The target is a minimum direct gap of 2.185 eV ± 0.007 eV for Al3GaSb2P2 (P-4m2). The biaxial strain in the (001) plane is varied, and each setting is evaluated with PBE0 in PySCF. All structures were relaxed beforehand with PBE, and these geometries were kept for the present calculations. Calculations are available only at 0, +1, +2 and +3 %.

At 0 %, the first calculation yielded 2.199 eV.

A value that was too high was obtained with the first run, which used an extreme setting. Settings on one side only are left to be tried. +2 % was run next and yielded 2.123 eV.

Since the target is bracketed by the runs at 0 % and +2 %, the next run was placed at +1 %, giving 2.166 eV.

No setting meets the target. The target of 2.185 eV lies between the results for the neighbouring settings 0 % and +1 %, but neither is within the tolerance. The closest result, 2.199 eV, was obtained with 0 %. Linear interpolation between the two results reaches the target at about +0.4 %.